Which of 12 crystals that contain hafnium has a maximum zone-centre phonon frequency without LO shift of 830 cm⁻¹, to within 10 cm⁻¹? We calculate the maximum zone-centre phonon frequency without LO shift with PBEsol in the unnamed code, one candidate at a time. As a guide, the following table lists the mean atomic mass of each candidate, which is known beforehand.

```
candidate  structure  mean atomic mass (u)
ZrHf2CN2       P-3m1                 81.37
ScHfN2          R-3m                 62.87
HfSnO4         F-43m                 60.20
Zr3HfO8        P-42m                 48.35
Ca2ZrHfO6     P4/mmm                 44.59
Ca2HfTiO6     P4/mmm                 40.25
HfVB2         P4/mmm                 62.76
Hf2CO            R3m                 96.25
Mg2ZrHfO6     P4/mmm                 41.43
HfNbSi2       P4/mmm                 81.89
Hf3VN4          Pmmm                 80.31
HfTa2NbN4       Pmm2                 86.17
```

Among crystals that contain hafnium, a higher mean atomic mass has mostly gone together with a lower maximum zone-centre phonon frequency without LO shift in earlier results, and we use this to choose. For the first candidate, HfVB2, the calculation gives 730 cm⁻¹. The result lies below the target. We therefore move to Zr3HfO8, with a lower mean atomic mass of 48.35 u, and obtain 703 cm⁻¹. The result for Zr3HfO8 runs against the guide and away from the target, which shows that the mean atomic mass alone does not settle the matter. The search continues. To bring the value up, we pick Ca2HfTiO6, whose mean atomic mass of 40.25 u is lower. This yields 830 cm⁻¹. The search is therefore over: this crystal meets the requirement.